# Finding the biaxial strain in the (0001) plane at which ZnSnO3 (R3c) reaches a target density

We want a density of 6.486 g/cm³ for ZnSnO3 (R3c), within 0.010 g/cm³. The setting to change is the biaxial strain in the (0001) plane. All runs are PBE calculations in VASP. The choice is limited to 0, +1, +2 and +3 %. A run at a setting in between is not possible.

The first setting is +2 %. It gives 6.417 g/cm³.

From physics we know that stretching a crystal usually lowers its density. The current value is too low, so we move to 0 %. The result is 6.558 g/cm³.

Fit a straight line to the last two points. It predicts the target at about +1.0 %. So we try +1 %, which gives 6.487 g/cm³.

The result lies within the tolerance of the target value. We stop.